The strain along [110] under uniaxial stress at which FeN (zinc blende) reaches a target transverse strain

At which strain along [110] under uniaxial stress does the transverse strain of FeN (zinc blende) come to -0.60 %, within 0.06 %? Calculations with PET-OMat-S, run in UPET 0.3.1, are used to find out. Calculations are available only at -1.6, -0.8, +0.8 and +1.6 %.

The first run, at -0.8 %, gives 0.31 %. At this stage the result is too high. It is known that a crystal that is stretched in one direction usually shrinks across it, so the search moved to +1.6 %, which gave -0.63 %. This meets the target within the tolerance, so the search is complete after two runs.